## The band gap of crystals that contain cadmium and the search for a wanted value

Which of 12 crystals that contain cadmium has a band gap of 3.04 eV, within 0.10 eV? To answer this, r2SCAN+D3(BJ) calculations are run in the unnamed code on one candidate after another.

For all candidates the mean atomic mass is available in advance, as shown below.

```
candidate    structure  mean atomic mass (u)
Mg2ZnCdSe4          Pm                    68
Ga2CdTe4           I-4                   109
CdHg3O4             Pm                    97
ZnCdSn2O4       P4/nmm                    60
ZnAl3GaCdO8        R3m                    33
MgZnCdO3            Cm                    42
Mg3CdTe4            Pm                    87
Na6CdI8          Fm-3m                    84
Mg2ZnCdTe4          Pm                    92
Zn3CdSe2S2         R3m                    66
CdH6C2          P2_1/c                    16
Na6CdCl8         Fm-3m                    36
```

For crystals that contain cadmium, it is known from earlier results that the mean atomic mass and the band gap mostly move in opposite directions: those with a higher mean atomic mass tend to have a smaller band gap. This served as a guide in choosing.

The search begins with Ga2CdTe4, for which the calculation gives 1.64 eV.

The value falls short of the target, and the search therefore moves to a lower mean atomic mass. For Na6CdI8, with a mean atomic mass of 84 u, the result is 2.98 eV.

The result agrees with the target of 3.04 eV within the tolerance, and the search among the crystals ends here.